Among 10 crystals that contain gallium, the aim is to find a crystal with a Fermi velocity of 12.14 ×10⁵ m/s, within 0.40 ×10⁵ m/s. The calculations use PW91 in SIESTA and treat one candidate at a time. The calculations start from structures that had been relaxed beforehand with PBEsol. The candidates are listed below together with their known mean atomic masses.

```
candidate   structure  mean atomic mass (u)
TaGa3          I4/mmm                  97.5
Ga2FePt        P4/mmm                  97.6
GaCu2          I4/mmm                  65.6
Ga2RhRu        P4/mmm                  85.9
GaNi3      Cu3Au type                  61.5
MnGaCo2       Heusler                  60.6
GaIn2            Fmmm                  99.8
Ga2SbP           R-3m                  73.0
GaCuO2           P3m1                  41.3
CaGa             Cmcm                  54.9
```

The search is guided by earlier results for crystals that contain gallium, in which those with a higher mean atomic mass mostly also have a higher Fermi velocity.

Starting with Ga2RhRu, the calculation gives 6.30 ×10⁵ m/s. With the value too low, a candidate with a higher mean atomic mass follows. GaIn2, whose mean atomic mass is 99.8 u, gives 12.32 ×10⁵ m/s. The search ends here, as this crystal is the one that was looked for.